At which biaxial strain in the (0001) plane the density of B2PN (R3m) reaches 2.933 g/cm³, within 0.007 g/cm³, is determined below by a series of GFN1-xTB calculations in tblite. The available runs are restricted to the settings 0, +1, +2 and +3 %.

The initial run is made at 0 % and gives 3.081 g/cm³.

It is known that stretching a crystal usually lowers its density. With the present value too high, the appropriate next setting is +2 %, and it gives 2.982 g/cm³.

Drawing a straight line through the two most recent results gives about +3.0 % for the target. The run at +3 %, the nearest available setting, gives 2.936 g/cm³.

This meets the target within the tolerance, and the search is concluded.